# Finding the pressure that gives NbW2CN2 (P3m1) a desired mean nearest-neighbour distance

We ask at which pressure the mean nearest-neighbour distance of NbW2CN2 (P3m1) reaches 1.9588 Å, within 0.0007 Å, and answer this with PBEsol calculations in VASP. Runs are available at 0, 2, 4 and 8 GPa and at no other settings.

A first run at 8 GPa returns 1.9490 Å. The value so far is too low. Since pressure usually brings the atoms closer together, the next run moved to 4 GPa, which gave 1.9557 Å.

A straight line through the last two runs reaches the target at about 2.1 GPa. The nearest available setting is 2 GPa, which gives 1.9591 Å. The run at 2 GPa gives 1.9591 Å, which meets the target, so we stop here after three runs.